Screening films with (11-20) faces by ionisation energy

Question: which of 9 films with (11-20) faces has an ionisation energy of 3.90 eV, within 0.06 eV? We calculate the ionisation energy with HSE06+D3(BJ) in VASP 6.6.1, one candidate at a time. The crystal structures were relaxed beforehand with PBE, a different method from the one used here.

Here is the band gap of each candidate, known from earlier calculations:

| candidate | crystal structure | film | band gap (eV) |
|---|---|---|---|
| Al4AsP3(11-20) | R3m | 7.9 Å | 2.05 |
| CdHgSeS(11-20) | P3m1 | 8.6 Å | 2.01 |
| Al2GaAsP2(11-20) | P3m1 | 7.9 Å | 1.94 |
| ZnCd2S3(11-20) | P3m1 | 6.1 Å | 2.94 |
| AlGaBiSb(11-20) | R3m | 4.5 Å | 1.58 |
| In3As2P(11-20) | P3m1 | 8.6 Å | 1.56 |
| GaAgSbCl(11-20) | R3m | 6.5 Å | 1.80 |
| GdInN2(11-20) | R-3m | 5.2 Å | 0.22 |
| AlInS3(11-20) | R3c | 12.7 Å | 2.45 |

In earlier results for films with (11-20) faces, band gap and ionisation energy mostly rise together: a larger band gap, a higher ionisation energy. That tells us where to look.

Al2GaAsP2(11-20) first. Its ionisation energy is 5.92 eV. The result is above the target, so we move to a smaller band gap. GdInN2(11-20) has 0.22 eV and gives 3.86 eV. This is the crystal that was sought, with a value matching 3.90 eV.